This search runs through 11 crystals that contain tin one at a time, calculating the mean nearest-neighbour distance with RPBE in SIESTA, until one gives 2.6685 Å within 0.0400 Å. The mean atomic mass of every candidate is already known and is listed below.

| candidate | mean atomic mass (u) |
|---|---|
| La2CdSn (Amm2) | 127.2 |
| CuSn4 (Ccce) | 107.7 |
| Ba2SrSn3O9 (P-3m1) | 57.5 |
| CuAuSn8 (C222) | 121.0 |
| Ni3PtSn4 (R3m) | 105.7 |
| SiGe2Sn (P-4m2) | 73.0 |
| Si3Sn (Imm2) | 50.7 |
| Ba2SnPbO6 (Fm-3m) | 69.7 |
| Hf2SnO6 (C222) | 63.5 |
| WSnO5 (Pmn2_1) | 54.6 |
| SnO (rock salt) | 67.4 |

Previous results on crystals that contain tin indicate that the mean nearest-neighbour distance is mostly larger when the mean atomic mass is higher. This trend directs the search.

First, Si3Sn is calculated. Result: 2.4519 Å.

Too low. A crystal with a higher mean atomic mass is chosen, SnO (67.4 u), and gives 2.5969 Å.

A straight line through the last two results puts the target at a mean atomic mass of about 75.6 u. Of the remaining candidates, SiGe2Sn comes nearest (73.0 u) and gives 2.5581 Å.

SiGe2Sn moved the value away from the target. The mean atomic mass is therefore not the only factor, and the search continues. Since the value is below the target, the search moves to a higher mean atomic mass. CuSn4, at 107.7 u, yields 2.8474 Å.

The value is too high. The candidate Ni3PtSn4 has a lower mean atomic mass, 105.7 u, and its result is 2.6875 Å.

The search ends with this crystal.